We want the biaxial strain in the (0001) plane at which WN (WC type) has a Fermi velocity of 6.755 ×10⁵ m/s, to within 0.030 ×10⁵ m/s. The runs use PBE in GPAW 26.7.0. The available settings are -3, -1.5, 0, +1.5 and +3 %. There are no runs at any other setting.

At −3 %, the result is 7.299 ×10⁵ m/s.

Too high at an extreme setting means the search can only move one way. The next run uses 0 % and returns 6.998 ×10⁵ m/s.

On a straight line through the last two results, the target sits at about +2.4 %. At +3 %, the nearest setting, we get 6.748 ×10⁵ m/s.

That is within the tolerance, so the search stops here.

Here are all the runs from above, in the order they were done.

| strain (%) | mean Fermi velocity (×10⁵ m/s) |
|---|---|
| −3 | 7.299 |
| 0 | 6.998 |
| 3 | 6.748 |